## Looking for the pressure that gives BeSO4 (I-4) the wanted lattice parameter a

We want the lattice parameter a of BeSO4 (I-4) at 4.292 Å, within 0.010 Å, and need the pressure that gets us there. Method: PET-MAD-S 1.6, program: UPET. The available settings are limited to 0, 1.5, 3 and 4.5 GPa, and the answer must be sought among these.

Starting point 1.5 GPa, result 4.403 Å. 3 GPa is the next setting to try, since the current value is too high and pressure usually shortens the lattice parameters. It comes out at 4.320 Å. The last step went the right way but not far enough, so we went on to 4.5 GPa. It gives 4.247 Å. This search ends without a match. The target, 4.292 Å, lies between the results of the neighbouring settings 3 GPa and 4.5 GPa, and neither is close enough. 3 GPa comes nearest, giving 4.320 Å. A linear estimate puts 4.292 Å at roughly 3.6 GPa.

Below is the full list of runs described above, kept in run order.

| pressure (GPa) | a (Å) |
|---|---|
| 1.5 | 4.403 |
| 3 | 4.320 |
| 4.5 | 4.247 |